## A search for a target in-plane stress of YScGa2O6 (P-3m1) by adjusting the biaxial strain in the (10-10) plane

Calculations with CHGNet 0.3.0 in the chgnet package are used to find the biaxial strain in the (10-10) plane at which YScGa2O6 (P-3m1) has an in-plane stress of 6.233 GPa, to within 0.600 GPa. At settings other than -3, -1.5, +1.5 and +3 %, no runs could be done.

The first run, at −3 %, gives −6.587 GPa. Up to this point the value was too low. It is known that more stretching needs more tensile stress, so the search moved to −1.5 % and obtained −3.254 GPa. From a straight line through the last two runs, the target should be reached near +2.8 %. The run at +3 %, the nearest available setting, gives 5.998 GPa. The difference from the target is within the tolerance, and the search was complete after three runs.